Among 15 crystals of space group P4/m, I look for one with a mean nearest-neighbour distance of 2.543 Å, allowing 0.030 Å either way. Each candidate is calculated separately with PBEsol in the unnamed plane-wave code.

I do not need to calculate the mean atomic mass. It is known for all candidates and listed here.

```
candidate,mean atomic mass (u)
LuYB4C4,35.5
Li2WSnO6,41.2
CrReSe6,89.0
Li2NbVO6,25.4
BaSrCa8,54.6
CrReS6,53.8
Li2TiWO6,34.2
Li2ZrWO6,38.5
Ga3W2,115.4
Li2WGeO6,36.6
CrReTe6,125.5
Li2WSiO6,32.2
VCrNi8,57.2
LuYAl4C4,42.0
NbAl4Ru5,70.6
```

Within crystals of space group P4/m, the earlier data show that a higher mean atomic mass usually means a larger mean nearest-neighbour distance. This guides which crystal I look at next.

I start with CrReSe6, whose mean nearest-neighbour distance comes out as 2.369 Å. Since the value is too low, I choose a crystal with a higher mean atomic mass, namely Ga3W2 at 115.4 u. Its result is 2.554 Å. So this is the crystal the search was after, and I stop here.